# On finding a specified minimum direct gap among crystals that contain zinc

One of 11 crystals that contain zinc is to be identified whose minimum direct gap comes to 3.5 eV, within 0.1 eV. The candidates are calculated in turn with TASK in GPAW. All calculations use structures relaxed beforehand with PBEsol. The mean atomic mass of each candidate is already known and is listed in the following table.

| candidate | structure | mean atomic mass (u) |
|---|---|---|
| ZnBeTe2 | P-4m2 | 82.4 |
| CdZnS2 | P-4m2 | 60.5 |
| Zn4Te2SeS | Amm2 | 78.5 |
| TiZn2SiO6 | R3 | 30.3 |
| ZnS | zinc blende | 48.7 |
| HfZn2SiO6 | R3 | 43.3 |
| ZrZn2SiO6 | R3 | 34.6 |
| ZnCdSe2 | R3m | 83.9 |
| ZnSnP2 | I-42d | 61.5 |
| Zn4TeSe3 | P-43m | 78.3 |
| Zn2Cd2SeS3 | P3m1 | 66.3 |

In earlier results for crystals that contain zinc, the mean atomic mass and the minimum direct gap mostly move in opposite directions, a higher mean atomic mass corresponding to a smaller minimum direct gap. This trend directs the search.

1. The first calculation, for ZnCdSe2, yields a minimum direct gap of 2.2 eV.
2. The result falls short of the target. The next candidate is therefore ZnSnP2, whose mean atomic mass is lower at 61.5 u. Its result is 1.9 eV.
3. Against the expected tendency, ZnSnP2 lies further from the target than the previous candidate. The mean atomic mass is thus not the only factor, and the search goes on. Since the value is too low, the search moves to a lower mean atomic mass and takes TiZn2SiO6 (30.3 u), which yields 3.5 eV.

With this result the search among the crystals is complete, after three runs.